Which of 15 crystals that contain selenium has an effective electron mass of 0.33 mₑ, within 0.01 mₑ? We calculate the effective electron mass one candidate at a time with TASK in GPAW. Before these calculations, the structures had been relaxed with PBEsol.

Values of the minimum direct gap from earlier calculations are available for all candidates and appear in the table that follows.

\begin{tabular}{lr}
\hline
candidate & minimum direct gap (eV) \\
\hline
ZnHgSe2 (P3m1) & 1.01 \\
Zn2TeSe (P3m1) & 1.88 \\
Be2Cd2TeSe3 (P3m1) & 2.52 \\
Cd6TeSe3S2 (P31m) & 2.26 \\
Zn2HgTe2Se (I-4m2) & 1.32 \\
BeSe (zinc blende) & 6.41 \\
MgZn2Se3 (P3m1) & 3.18 \\
Mg4TeSe3 (P-43m) & 4.09 \\
Zn2Cd2TeSe3 (P3m1) & 1.92 \\
Cd2Hg2SeS3 (P3m1) & 0.90 \\
Zn6Te5Se (P3m1) & 2.02 \\
BaSe (rock salt) & 3.55 \\
Pb2SeS (P3m1) & 2.18 \\
MgCd2SeS2 (Imm2) & 3.24 \\
BeCd2SeS2 (Imm2) & 3.10 \\
\hline
\end{tabular}

Previous results for crystals that contain selenium suggest that their effective electron mass mostly rises with the minimum direct gap, being larger where the minimum direct gap is larger. This relation guided which candidates were tried.

We begin with Cd6TeSe3S2, which gives 0.17 mₑ.

To raise the result, we choose a crystal with a larger minimum direct gap, Mg4TeSe3 at 4.09 eV, which gives 0.33 mₑ.

This is the crystal that was sought, and the search ends here.